### Finding the biaxial strain in its plane that gives WS2 (single layer) the wanted maximum zone-centre phonon frequency without LO shift

For WS2 (single layer), we search for the biaxial strain in its plane that gives a maximum zone-centre phonon frequency without LO shift of 422.7 cm⁻¹, with a tolerance of 0.6 cm⁻¹. The calculations use PBE in GPAW. Runs can only be done at the following settings: -0.8, 0, +0.8 and +1.6 %.

Our starting point is 0 %, with a result of 427.2 cm⁻¹. The value is above the target, but from a single run we cannot tell the direction. A second run at +0.8 % gives 423.1 cm⁻¹. That falls within the tolerance, so the search is finished.